We search 10 crystals of space group I4_1md for a formation energy of -1.009 eV/atom, within 0.100 eV/atom, calculating one candidate at a time with MACE-MPA-0 in MACE 0.3.16.

From earlier calculations, the mean nearest-neighbour distance of each candidate is already known, and the values are listed below.

| candidate | mean nearest-neighbour distance (Å) |
|---|---|
| TaN | 2.23 |
| WAs | 2.54 |
| W2Si3Ge | 2.61 |
| TiSiO4 | 1.81 |
| TiSnO4 | 1.98 |
| TiGeO4 | 1.91 |
| SiGeO4 | 1.80 |
| TaAlO4 | 1.92 |
| Ba2S3 | 2.73 |
| ZrSnO4 | 2.10 |

Since earlier results for crystals of space group I4_1md show that a larger mean nearest-neighbour distance mostly comes with a higher formation energy, we choose the next candidate with this in mind.

TiSnO4 is calculated first, and its formation energy is -2.464 eV/atom. As this falls short, the next choice is WAs, whose mean nearest-neighbour distance of 2.54 Å is larger, and its result is 0.162 eV/atom. The linear estimate from the last two results is a mean nearest-neighbour distance of roughly 2.29 Å. Among those left, TaN, at 2.23 Å, is nearest, and its calculation gives -0.988 eV/atom. This is the crystal we were looking for, so the search ends here after three runs.